## Which strain along [111] under uniaxial stress gives the target uniaxial stress in Al (fcc)

At which strain along [111] under uniaxial stress does the uniaxial stress of Al (fcc) reach −2.270 GPa, to within 0.200 GPa? Calculations with PBEsol in Quantum ESPRESSO answer this. Runs are possible only at -2, -1, +1 and +2 %.

At −1 %, the first calculation gives −1.098 GPa.

−2 % is tried next because the value so far is too high and more stretching needs more tensile stress. The result is −2.342 GPa. This lies close enough to the target of −2.270 GPa, and the search stops after two runs.